Out of 11 point defects in crystals that contain selenium, one with a change in volume per atom of −0.703 % is wanted, within 0.100 %. The change in volume per atom of each candidate is calculated separately, with LDA in VASP 6.6.1. Previous calculations provide the distance to the site's neighbours for all candidates, summarised here.

\begin{tabular}{lrrr}
\hline
candidate & crystal structure & defect & mean distance to neighbours (Å) \\
\hline
TaMoSe3S & P3m1 & 16.7\% P & 2.440 \\
CdSe & zinc blende & Te-doped, cell of 32 atoms & 2.748 \\
PdTeSe & P3m1 & P-doped, cell of 27 atoms & 2.453 \\
ZnCdSe2 & P3m1 & S-doped, cell of 36 atoms & 2.402 \\
ZnCd3Te2Se2 & Cmm2 & 12.5\% As & 2.511 \\
WSeS & P-3m1 & 12.5\% P & 2.415 \\
MgCdSeS & R3m & 14.3\% Br & 2.763 \\
HfSeS & P3m1 & Bi-doped, +1.5\% biaxial strain in the (0001) plane, cell of 27 atoms & 2.935 \\
PdSe2 & Pa-3 & 12.5\% Cu & 2.516 \\
In2Pd8Se & P4/mmm & 25\% Sn & 2.789 \\
ZrSn2SeS5 & P3m1 & 20\% As & 2.799 \\
\hline
\end{tabular}

Among point defects in crystals that contain selenium, a larger distance to the site's neighbours has mostly gone together with a larger change in volume per atom in earlier results, and the search uses this to choose the next candidate.

We start with MgCdSeS with 14.3% Br, which gives 2.174 %. The result is above the target. We therefore move to a crystal with a smaller distance to the site's neighbours, namely S-doped ZnCdSe2 (2.402 Å), which gives −0.764 %. The result lies within the tolerance, which makes this the crystal the search set out to find.